We seek, among 12 crystals of two elements, one whose formation energy is -0.3743 eV/atom within 0.0200 eV/atom, calculating the formation energy of one candidate at a time with RPBE+D3 in GPAW 26.7.0.

Known in advance, the mean atomic mass of every candidate:

```
candidate	mean atomic mass (u)
GaSe (P6_3mc)	74.3
SiC (Cm)	20.0
InSe (R3m)	96.9
B6P (R-3m)	13.7
AlP (R-3m)	29.0
GaP (R-3m)	50.3
GaSe (rock salt)	74.3
GaP (zinc blende)	50.3
SiC (zinc blende)	20.0
GaP (rock salt)	50.3
GaSe (zinc blende)	74.3
GaSe (P6_3/mmc)	74.3
```

Earlier results for crystals of two elements show that those with a higher mean atomic mass mostly have a lower formation energy. This guides the choice among the candidates.

First, GaP (zinc blende). Result: -0.4397 eV/atom. The result falls short of the target. Next: AlP, whose mean atomic mass is lower (29.0 u). Result: -0.3695 eV/atom. This crystal is the one sought, and the search ends.